## Finding a crystal with a given density among crystals that contain copper

One candidate at a time, the density is calculated with PBEsol in VASP until one of 9 crystals that contain copper gives 6.896 g/cm³ within 0.200 g/cm³. Known in advance for all candidates: the mean atomic mass.

\begin{tabular}{lr}
\hline
candidate & mean atomic mass (u) \\
\hline
Al6Cu4IrRu (P2/m) & 59 \\
CuWPb2O6 (Fm-3m) & 76 \\
CuAg2Br3 (P-3m1) & 86 \\
CoCu2SnS4 (I-42m) & 54 \\
ZnCu2SnSe3S (Cm) & 73 \\
MgCuO2 (Cmme) & 30 \\
CuS (NiAs type) & 48 \\
CuAgAu (I4mm) & 123 \\
CdCu5O6 (Cm) & 44 \\
\hline
\end{tabular}

The choice of candidate relies on earlier results for crystals that contain copper, in which a higher mean atomic mass mostly came with a higher density. Starting with CuWPb2O6, the density comes out as 10.059 g/cm³. A lower mean atomic mass should lower the result. Candidate CdCu5O6 (44 u) gives 6.277 g/cm³. Straight-line estimate: mean atomic mass 49 u. Next: CuS, at 48 u. Result 5.584 g/cm³. Contrary to the expected trend, CuS ends up further from the target. The mean atomic mass does not account for everything. A higher mean atomic mass should raise the result. Candidate Al6Cu4IrRu (59 u) gives 7.012 g/cm³. That matches the target within tolerance. The search ends with this crystal.